For Pt2Si (I4/mmm), we seek the strain along [110] under uniaxial stress that yields a uniaxial stress of 4.42 GPa to within 0.50 GPa, by means of r2SCAN calculations in VASP. Runs are available exclusively at -2, -1, +1 and +2 %, and no intermediate settings were examined.

Starting at +1 %, we obtain 3.41 GPa.

The result to date is too low. It is established that more stretching needs more tensile stress, so the search continues with +2 %, for which a value of 6.11 GPa is obtained. Neither of the neighbouring settings +1 % and +2 % reproduces 4.42 GPa within the tolerance, although their results lie on either side of it. The closest value, 3.41 GPa, is that of +1 %. A linear estimate between the two places the target at about +1.4 %.